I want the biaxial strain in the (110) plane at which V2GaO4 (spinel) has an in-plane stress of 5.29 GPa, to within 0.60 GPa. To find it, I run LDA calculations in VASP. The settings available to me are -2, -1, +1 and +2 %, and nothing in between.

At +1 % I obtain 2.78 GPa.

So far the value is too low. From physics, more stretching needs more tensile stress. I therefore continue with +2 %, and the result is 5.66 GPa.

This is within the tolerance, so the search ends here after two runs.

For exactly 5.29 GPa, interpolation between my runs gives about +1.87 %.